For HfGe2N4 (Cc), the biaxial strain in the (100) plane required to bring the volume per atom to 11.94 Å³, within 0.01 Å³, was established by a series of PBEsol calculations with the unnamed plane-wave code. Runs can be performed only at the settings 0, +0.5, +1 and +1.5 %, and no intermediate values are accessible.

The search was started at 0 %, where 11.69 Å³ was found. The value obtained so far was too low. Since stretching a crystal usually gives it more volume, the search moved to +1 %, which gave 11.85 Å³. Linear estimation from the last two runs gives approximately +1.56 %. The calculation was therefore performed at +1.5 %, the nearest setting available, and gave 11.94 Å³. Agreement within the tolerance was thereby reached after three runs, and the search was ended.

A complete list of the runs, given in the order of execution, is provided in the table below.

```
strain (%)	volume per atom (Å³)
0	11.69
1	11.85
1.5	11.94
```